The target is a change in volume per atom of -5.97 % for ZnCdAsCl (R3m), within 0.20 %. We calculate with PET-OMAD-S in UPET to locate the pressure that gives it. Runs are available at 0.5, 1, 1.5 and 2 GPa and at no other setting.

The search begins at 1 GPa, which gives -3.33 %. Since the value exceeds the target and one run gives no direction, we add a run at 0.5 GPa. It returns -1.83 %. A straight line through the two latest points meets the target near 1.88 GPa. At 2 GPa, the closest available setting, we obtain -5.88 %. This falls inside the tolerance, and no further run is needed.